# Lattice parameter c among crystals with the rutile structure that contain oxygen

The candidates are 9 crystals with the rutile structure that contain oxygen. The goal is a lattice parameter c of 2.70 Å, within 0.03 Å. We calculate the lattice parameter c of one candidate after another, with PET-OMat-S in UPET. The mean atomic mass of each candidate is already known:

| candidate | mean atomic mass (u) |
|---|---|
| PbO2 | 79.73 |
| TiO2 | 26.62 |
| CO2 | 14.67 |
| RhO2 | 44.97 |
| GeO2 | 34.88 |
| BiO2 | 80.33 |
| NbO2 | 41.63 |
| RuO2 | 44.36 |
| PtO2 | 75.69 |

Earlier results for crystals with the rutile structure that contain oxygen help here. In these, the lattice parameter c is mostly larger when the mean atomic mass is higher.

1. First candidate: BiO2. Result: 3.54 Å.
2. Above the target. The next candidate, TiO2, has a lower mean atomic mass of 26.62 u. It gives 2.97 Å.
3. This is too high, so we need a lower mean atomic mass. CO2 has 14.67 u. Its result is 2.16 Å.

Result: no crystal found. The runs so far and the search rule place the mean atomic mass between 14.67 u and 26.62 u. No untried candidate lies in that range. The closest value came from TiO2, with 2.97 Å.